### Tuning the volume per atom of ZrO2 (P4_2/nmc) by pressure

The aim is to find the pressure that brings the volume per atom of ZrO2 (P4_2/nmc) to 11.322 Å³ within 0.020 Å³, using PET-MAD-S 1.6 calculations performed in UPET. The available runs are restricted to the settings 0, 2.5, 5 and 7.5 GPa.

The search starts at 5 GPa, where the result is 11.002 Å³. It is known that pressure lowers the volume per atom. With the present value too low, the appropriate next setting is 2.5 GPa, and it gives 11.150 Å³.

A linear estimate from the last two runs places the target near -0.4 GPa. The closest setting available, 0 GPa, yields 11.308 Å³. With this result the target of 11.322 Å³ is met within the tolerance, and the search ends.

For reference, the complete sequence of runs is tabulated below.

```
pressure (GPa)  volume per atom (Å³)
5                             11.002
2.5                           11.150
0                             11.308
```